# Finding a crystal with a specified effective hole mass among crystals of three elements

Which of 9 crystals of three elements reaches an effective hole mass of 0.36 mₑ, within 0.03 mₑ? We answer by computing candidates in turn with TPSS in VASP. Before computing these properties, we relaxed each structure with r2SCAN.

Known values of the band gap, from earlier calculations, are listed for each candidate in the table.

```
candidate,band gap (eV)
SnSiO4 (I4_1md),2.67
ZnSiN2 (R3m),0.77
YGaO3 (P6_3/mmc),2.79
CdPbSe2 (R-3m),0.43
Si7PbC8 (Pm),0.90
BaCu2O2 (I4_1/amd),1.39
Cd5Te4Se (Imm2),0.74
FeBO3 (R-3c),0.94
Al3GaP4 (Cc),1.66
```

In earlier results for crystals of three elements, a larger band gap usually accompanies a larger effective hole mass. Candidates are chosen with this in mind.

Our first candidate, SnSiO4, yields 1.38 mₑ.

The result is too high. We therefore pick a crystal with a smaller band gap: CdPbSe2, at 0.43 eV. It gives 0.37 mₑ.

This lies within the tolerance, so this crystal is the one looked for.